## Finding the pressure that gives Nb (bcc) a target volume per atom

At which pressure does the volume per atom of Nb (bcc) reach 17.487 Å³, within 0.080 Å³? We answer this with PET-OMAD-S calculations in UPET. The available settings are 0, 4, 8 and 16 GPa, and no others can be used for a run.

The first run, at 16 GPa, gives 16.002 Å³. At this point the value is too low. Recall that pressure lowers the volume per atom. Following this, we move to 8 GPa, which gives 16.687 Å³. The linear estimate from the two latest results is about -1.3 GPa. The closest setting to that is 0 GPa, which gives 17.541 Å³. With this, we are within the tolerance of the target, and no further runs are needed.

For reference, all of these runs are collected here in the order they were carried out.

\begin{tabular}{lr}
\hline
pressure (GPa) & volume per atom (Å³) \\
\hline
16 & 16.002 \\
8 & 16.687 \\
0 & 17.541 \\
\hline
\end{tabular}